Among 8 crystals of space group Fm-3m, the one with a maximum zone-centre phonon frequency without LO shift of 200.01 cm⁻¹ is to be found, to within 30.00 cm⁻¹. The candidates are calculated one at a time in SIESTA 5.4.2 with PW91.

For each candidate, the volume per atom has been calculated before. The values are as follows.

\begin{tabular}{lr}
\hline
candidate & volume per atom (Å³) \\
\hline
Cs2AuPtH6 & 16.516 \\
WMoO6 & 14.055 \\
Ba2ZrSnO6 & 14.943 \\
SrTi2PbO6 & 12.321 \\
Sr3In & 39.420 \\
Na3Bi & 28.595 \\
Na3P & 21.514 \\
Na3As & 23.131 \\
\hline
\end{tabular}

The choice of candidates can be guided by earlier results for crystals of space group Fm-3m. In those, the maximum zone-centre phonon frequency without LO shift was mostly lower when the volume per atom was larger. A value of 167.56 cm⁻¹ is obtained for Na3Bi, the first candidate. The result lies below the target. For this reason Na3As is taken next, as its volume per atom is smaller (23.131 Å³). A value of 167.54 cm⁻¹ is obtained. The result for Na3As has moved away from the target, against the rule of thumb. So volume per atom is not all that counts, and the search is continued. A smaller volume per atom should bring the value up, so Na3P is chosen, with 21.514 Å³. Its result is 202.77 cm⁻¹. Since the result is close enough to the target, 200.01 cm⁻¹, this crystal is taken as the answer.